Search among crystals that contain niobium for a target Young's modulus

Task: find which of 9 crystals that contain niobium has a Young's modulus of 236.49 GPa, within 6.00 GPa. The Young's modulus is calculated for one candidate at a time with MACE-MPA-0 in MACE 0.3.16. The candidates and their mean nearest-neighbour distances, as obtained in earlier calculations, are listed here.

| candidate | mean nearest-neighbour distance (Å) |
|---|---|
| Ti2NbVSi8 (C222) | 2.52 |
| NbVN2 (P321) | 2.00 |
| LaNbO4 (P2/c) | 2.01 |
| TaNbP2O10 (P4mm) | 1.61 |
| TaNbW3 (I4mm) | 2.77 |
| Nb3Pt (Pm-3n) | 2.67 |
| Zr3NbO8 (Pmmm) | 2.20 |
| Li4Ta3NbO12 (R3) | 1.95 |
| HfTaNbSi6 (P2) | 2.60 |

Guiding rule, from earlier results for crystals that contain niobium: the mean nearest-neighbour distance and the Young's modulus mostly rise together, so a larger mean nearest-neighbour distance points to a higher Young's modulus. Run 1: HfTaNbSi6, 308.96 GPa. Too high. Moving to a smaller mean nearest-neighbour distance, Zr3NbO8 (2.20 Å) is calculated and yields 238.54 GPa. The value agrees with 236.49 GPa within tolerance, which identifies this crystal as the one being searched for.